### Screening films with (0001) faces for a specified surface energy

The search covers 12 films with (0001) faces, of which one with a surface energy of 0.4 J/m², to within 0.1 J/m², is required. Each candidate is calculated individually with EAM in LAMMPS 22 Jul 2025. Earlier calculations provide the mean nearest-neighbour distance for every candidate, as given in the following table.

\begin{tabular}{lrrr}
\hline
candidate & crystal structure & film & mean nearest-neighbour distance (Å) \\
\hline
Mg(0001) & hcp & 20.6 Å & 3.1591 \\
Au(0001) & hcp & 4.8 Å & 2.7243 \\
CuAu2(0001) & P-3m1 & 13.3 Å & 2.6166 \\
Al(0001) & hcp & 11.7 Å & 2.8180 \\
Ru(0001) & hcp & 10.7 Å & 2.6582 \\
ReW3(0001) & R-3m & 3.6 Å & 2.5829 \\
ZrTi3(0001) & P6\_3/mmc & 9.4 Å & 2.9584 \\
Pb(0001) & hcp & 8.7 Å & 3.4403 \\
CoNi2(0001) & P-3m1 & 6.0 Å & 2.4952 \\
Ag(0001) & hcp & 11.7 Å & 2.8543 \\
WMo3(0001) & R-3m & 5.5 Å & 2.6407 \\
Ag2Au(0001) & CdI2 type & 21.7 Å & 2.8587 \\
\hline
\end{tabular}

For films with (0001) faces, earlier results suggest that a larger mean nearest-neighbour distance usually accompanies a lower surface energy, and the candidates are chosen with this in mind.

The first calculation, for ReW3(0001), gives a surface energy of 3.1 J/m². Being too high, this value points to a crystal with a larger mean nearest-neighbour distance. Pb(0001), with 3.4403 Å, is calculated next and gives 0.3 J/m². Accordingly, this is the crystal that was looked for, and no further candidates need be examined.